# Tuning the Fermi velocity of AlRu (CsCl type) by biaxial strain in the (110) plane

The question here is at which biaxial strain in the (110) plane the Fermi velocity of AlRu (CsCl type) comes within 0.02 ×10⁵ m/s of 6.06 ×10⁵ m/s. I answered it with TASK calculations in VASP. I had relaxed the crystal structures with r2SCAN before these calculations. Only the settings -1.6, -0.8, 0, +0.8 and +1.6 % are open to calculation here.

The first run, at +0.8 %, gives 6.16 ×10⁵ m/s. This is above the target. To learn which way to go, I made a second run at 0 % and obtained 6.24 ×10⁵ m/s. Taking the last two runs and joining them by a straight line gives about +1.80 % for the target. Running +1.6 %, the closest available, gives 6.07 ×10⁵ m/s. This is within the tolerance, so I ended the search here.